The aim is to find the biaxial strain in the (110) plane at which BaMnAu2 (P4/mmm) has a strain normal to the plane of 0.89 %, within 0.08 %. The strain normal to the plane is calculated with PBEsol in GPAW. Only the settings -1, -0.5, +0.5 and +1 % are accessible to the calculations.

The search starts at −0.5 %, which gives 0.41 %. The current value is too low. Since a crystal that is stretched in a plane usually gets thinner across it, the next run moves to −1 %, which gives 0.85 %. The value is within the tolerance. The search ends.